Calculations with PET-OMat-S, performed in UPET, are used to determine the share of Ga replaced by In at which Ga3As2P (Imm2) attains a formation energy of -0.23 eV/atom, to within 0.01 eV/atom. The set of settings at which calculations were possible is limited to 0, 33.3, 66.7 and 100 %.

At 0 %, the initial run yields -0.36 eV/atom. A value that is too low at an extreme setting leaves only one direction open. Accordingly, 66.7 % was examined next, and it gave -0.26 eV/atom. The last two results, joined by a straight line, indicate a setting of about 87 %. The next run uses the closest available value, 100 %, and gives -0.23 eV/atom. With this result inside the tolerance, the search is complete after three runs.